The question for W3MoSe4S4 (P3m1) is at which biaxial strain in the (0001) plane its mean nearest-neighbour distance reaches 2.4482 Å, within 0.0009 Å. We answer it with PET-OMat-S+D3(BJ) calculations in UPET 0.3.1. Runs exist for -3, -2, -1 and 0 % and for no other settings, so the question has to be answered on this grid.

We start at 0 % and obtain 2.4595 Å.

As stretching a crystal usually moves its atoms apart, and the present value is too high, the search moves towards -2 %. With this setting we obtain 2.4478 Å.

Since this lies within the tolerance, no further runs are needed. In total the search took two runs.

If we interpolate between the runs, the value 2.4482 Å itself is reached at roughly -1.93 %.